Calculations with PBE, performed in VASP, are used to determine the strain along [001] under uniaxial stress at which the minimum direct gap of ZrHfO4 (P-4m2) equals 4.362 eV to within 0.005 eV. Calculations are available only at the following settings: -1.6, -0.8, 0, +0.8 and +1.6 %.

At 0 %, the initial calculation yields 4.337 eV. As the result falls short of the target and its dependence on the setting is not yet known, a second point is taken at +0.8 %, which gives 4.350 eV. The last two results, joined by a straight line, point to about +1.54 %. Calculation at the nearest available setting, +1.6 %, returns 4.363 eV. This is within the tolerance around the target, and no further runs are needed. The search required three runs in total.